We searched among 11 crystals of four elements for one with a formation energy of -0.59 eV/atom, within 0.05 eV/atom, calculating the formation energy of one candidate at a time with PBEsol in the unnamed plane-wave code.

From earlier calculations, the mean nearest-neighbour distance was available for all candidates, as shown here.

```
candidate,mean nearest-neighbour distance (Å)
GaNiPdAs (Pmn2_1),2.3941
Ta2NbCN2 (P-6m2),2.2164
CrW2MoN4 (P3m1),2.1088
Sc3AlInN5 (Cm),2.1558
ScHg2SbO6 (Fm-3m),2.1378
HfTi2GeO8 (Pmm2),1.8886
Lu2TaN3O (Immm),2.0296
GeSnSeS (R3m),2.7253
AlGaCuSe4 (I-4),2.3814
ZrRuSi2Ge2 (C2),2.6300
Al4CoAs4Se (R3m),2.4056
```

The choice was guided by earlier results for crystals of four elements: among them, a larger mean nearest-neighbour distance mostly came with a higher formation energy.

The first candidate was Lu2TaN3O, whose formation energy came out as -1.69 eV/atom.

The last value fell short of the target, so Al4CoAs4Se, with its larger mean nearest-neighbour distance of 2.4056 Å, was calculated next, giving -0.32 eV/atom.

The linear estimate from the last two runs was a mean nearest-neighbour distance of about 2.3315 Å. Among the crystals left, AlGaCuSe4, at 2.3814 Å, was nearest, and its calculation gave -0.50 eV/atom.

Being too high, the result led to the choice of Ta2NbCN2, a crystal with a smaller mean nearest-neighbour distance of 2.2164 Å, which yielded -1.01 eV/atom.

The search was closed after four runs. Based on what had been computed and on the rule that steered the choice of candidates, a mean nearest-neighbour distance between 2.2164 Å and 2.3814 Å was expected for the wanted crystal. No untried candidate fell between those bounds. The result nearest to the goal was -0.50 eV/atom, obtained for AlGaCuSe4.